This search looked for the strain along [010] under uniaxial stress that brought the minimum direct gap of WMoO6 (P2_1/m) to 1.95 eV, within 0.02 eV, using PBE calculations in CP2K 2026.2. All crystal structures came from an earlier relaxation with rev-vdW-DF2. Only -2.4, -1.6, -0.8 and 0 % were available as settings for the runs.

The first run, at −1.6 %, gave 2.19 eV. The value was above the target. With only one run the direction was unknown, so a second run followed at 0 %, giving 1.96 eV. Since this lay within the tolerance, the search was complete.